# TaCu (R-3m): setting the work function through the choice of thickness of a film with (10-10) faces

Which thickness of a film with (10-10) faces brings the work function of TaCu (R-3m) to 4.530 eV, within 0.020 eV? Calculations with PBEsol in Quantum ESPRESSO can answer this. Runs are possible at 4, 4.8, 5.6 and 6.4 Å and at no other settings.

At 4.8 Å, the calculation gives 4.335 eV. The value is below the target. Since one point does not indicate the direction, I tried 5.6 Å next, which gave 4.531 eV. This lies within the tolerance, so the search ends here.